Matching a target band gap among sheets that contain hafnium

The question was which of 12 sheets that contain hafnium had a band gap of 1.097 eV, within 0.050 eV. The band gap was calculated for one candidate at a time with rev-vdW-DF2 in CP2K 2026.2. Below, each candidate is listed with its mean nearest-neighbour distance, taken from earlier calculations.

| candidate | form | mean nearest-neighbour distance (Å) |
|---|---|---|
| ZrHf3S8 | 2 layers | 2.535 |
| ZrHfS6 | single layer | 2.343 |
| HfTiPTe2 | single layer | 2.662 |
| HfTiS6 | single layer | 2.306 |
| ZrHf3Se6S2 | single layer | 2.625 |
| Hf3TiTe8 | single layer | 2.853 |
| ZrHfO4 | single layer | 2.094 |
| HfTaSe4 | single layer | 2.625 |
| ZrHf3Se8 | 2 layers | 2.683 |
| HfPt3Te4Se4 | single layer | 2.625 |
| ZrHfS4 | 2 layers | 2.539 |
| HfSnS4 | single layer | 2.564 |

Earlier results for sheets that contain hafnium showed that those with a larger mean nearest-neighbour distance mostly had a smaller band gap, and this guided the choice of candidates.

First, ZrHfO4 was taken, giving a band gap of 4.512 eV.

To bring the value down, HfTiPTe2 was calculated next, its mean nearest-neighbour distance being 2.662 Å and thus larger. The result was 0.000 eV.

Drawing a straight line through the previous two results pointed to a mean nearest-neighbour distance of about 2.524 Å. Among those left, ZrHf3S8 (2.535 Å) was closest. Its result was 1.119 eV.

This was the crystal sought, and the search ended after three runs.